We sought, among 10 films that contain indium, a crystal with a band gap of 1.338 eV to within 0.060 eV. Candidates were calculated one after another with PBEsol using GPAW. For each candidate, the mean nearest-neighbour distance is already available from earlier calculations and is given in the table below.

```
candidate         crystal structure                     film  mean nearest-neighbour distance (Å)
In6CuAg(110)                   C2/m                   11.7 Å                                 2.71
InBiS3(010)                  P2_1/m                    5.8 Å                                 2.47
Al2In3As5(100)                 Imm2                    6.3 Å                                 2.52
AlInAs2(11-20)                 P3m1                    8.3 Å                                 2.49
AlInAsP(11-20)                 P3m1                    8.2 Å                                 2.41
Al6In(100)                     C2/m                    9.4 Å                                 2.81
InAg(100)                      C2/m                    7.2 Å                                 2.90
In2Ag2Sb(0001)                    –  12 Å, Sb at the surface                                 2.82
Ga3InAs4(010)                    Cm                    8.2 Å                                 2.46
Ga3In2SbAs4(010)                 Cm                    6.3 Å                                 2.51
```

Earlier results establish a tendency within films that contain indium: those with a larger mean nearest-neighbour distance mostly have a smaller band gap. The candidates were chosen with this in mind.

The calculation for Al6In(100), taken first, gives 0.000 eV.

As the result falls short of the target, we turned to a crystal with a smaller mean nearest-neighbour distance, namely Ga3InAs4(010) (2.46 Å), which yields 1.349 eV.

With the tolerance met, this crystal is identified as the one sought.